Searching crystals that contain nitrogen for a target band gap

Among 8 crystals that contain nitrogen, we are looking for a band gap of 3.9 eV, within 0.2 eV, calculating one candidate after another with GLLB-SC in GPAW. Before these calculations, we relaxed all structures with PBEsol. Each candidate's mean atomic mass is known in advance, and the list is below.

\begin{tabular}{lr}
\hline
candidate & mean atomic mass (u) \\
\hline
ZrSi2N4 (Pm) & 29.06 \\
Sr3CaZn2N4 (Amm2) & 48.97 \\
Mg3CdI2N2 (Cmm2) & 58.39 \\
Ca2MgC3N6 (C2/m) & 18.71 \\
Zr3Ge3N8 (R-3m) & 43.12 \\
Ga3AlN4 (Pm) & 36.52 \\
YAl2N3 (Cmc2\_1) & 30.82 \\
Al7InN8 (Cmmm) & 25.98 \\
\hline
\end{tabular}

In earlier results for crystals that contain nitrogen, those with a higher mean atomic mass have tended to show a smaller band gap, and we use that to choose the next candidate.

We began with Ca2MgC3N6, whose band gap comes out at 6.6 eV.

The result is above the target, so the next pick has a higher mean atomic mass. That is Ga3AlN4, with 36.52 u, and it gives 3.9 eV.

So this is the crystal we were looking for, and the search ends after two runs.